Target: an electron affinity of 4.67 eV for InSiTe3 (single layer), with a tolerance of 0.02 eV. We vary the biaxial strain in its plane and calculate each case with PBEsol in PySCF 2.15.1. We used structures already relaxed with HSE06 and did not relax them again. The settings we can actually compute are -3, -1.5, 0, +1.5 and +3 %, and no others.

At -1.5 % the result is 4.36 eV. The value falls short, but one run gives no direction. At -3 % we get 4.25 eV. A linear estimate through the last two runs points to about +2.7 %. We run the nearest setting, +3 %, and obtain 4.68 eV. That is inside the tolerance. No further runs are needed.